We look for the biaxial strain in the (0001) plane at which Mo2TeSe3 (P3m1) has an effective hole mass of 0.955 mₑ. A deviation of up to 0.020 mₑ is accepted. Each run is a GLLB-SC calculation with GPAW 26.7.0. All calculations start from structures relaxed with PBE+D3(BJ). Only the settings -1.2, 0, +1.2 and +2.4 % are available for runs.

The search begins at −1.2 %, with a result of 1.431 mₑ.

Run one sat at the edge of the available settings. The value it gave was too high. So the search can only move one way from here. Next up is +1.2 %, which gives 1.059 mₑ.

Drawing a straight line through the last two results gives about +1.9 %. The next run is at +2.4 %, the nearest option. The result is 0.963 mₑ.

The result falls within the tolerance. The search is done, with three runs in total.

Below is a record of each run. The first row is the first run made.

```
strain (%)	hole mass (mₑ)
-1.2	1.431
1.2	1.059
2.4	0.963
```